**A search of bismuth-doped crystals for a given change in volume per atom**

The question in this section is which of 12 bismuth-doped crystals has a change in volume per atom of 1.52 %, to within 0.08 %. The change in volume per atom was calculated one candidate at a time with r2SCAN+rVV10 in the unnamed plane-wave code. Values of the distance to the site's neighbours from earlier calculations are available for all the candidates and are listed in the table.

```
candidate   crystal structure                      defect  mean distance to neighbours (Å)
CdPbTe2                  R-3m  Bi-doped, cell of 28 atoms                            3.170
Zn3Al2Se6                  R3  Bi-doped, cell of 44 atoms                            2.645
InGe2SbTe5               P3m1  Bi-doped, cell of 36 atoms                            3.102
BaZrO3                 I4/mcm  Bi-doped, cell of 40 atoms                            2.193
PbO                    P6_3mc  Bi-doped, cell of 32 atoms                            2.199
WMo3Te7S                   Cm  Bi-doped, cell of 48 atoms                            2.862
CdSiP2                  I-42d  Bi-doped, cell of 40 atoms                            2.760
SiS2                     Ibam  Bi-doped, cell of 48 atoms                            2.587
Ga2Se3                 I4_1md  Bi-doped, cell of 40 atoms                            2.709
Sr2RuO4                I4/mmm  Bi-doped, cell of 35 atoms                            2.090
SnSb2Te4                 R-3m  Bi-doped, cell of 28 atoms                            3.153
PdSe2                    Pa-3  Bi-doped, cell of 24 atoms                            2.704
```

Earlier results for bismuth-doped crystals show that those with a larger distance to the site's neighbours mostly have a smaller change in volume per atom, and this was used to guide the choice of candidates.

First, Bi-doped WMo3Te7S was calculated, and the result is 0.08 %. Since the result is too low, I moved to Bi-doped Zn3Al2Se6, whose distance to the site's neighbours is smaller at 2.645 Å, and this gives 1.53 %. This lies close enough to the target of 1.52 %, so the search ended with this crystal after two runs.